Which strain along [1-100] under uniaxial stress gives Re (hcp) the transverse strain we want

What strain along [1-100] under uniaxial stress puts the transverse strain of Re (hcp) at 0.24 %? Within 0.05 % is good enough. We try settings one by one with PET-OMat-S in UPET 0.3.1. We can't pick any setting we like. We can run at -1.6, -0.8, +0.8 and +1.6 %, and only there.

We start at +1.6 %. That gives -0.51 %. The last value was too low. We know a crystal that is stretched in one direction usually shrinks across it. That tells us the side to search. +0.8 % is next, and it gives -0.27 %. The straight line through the last two results reaches the target near -0.90 %. So next is -0.8 %, the closest we have. That gives 0.24 %. This one is within the tolerance. So we are finished. It took three runs.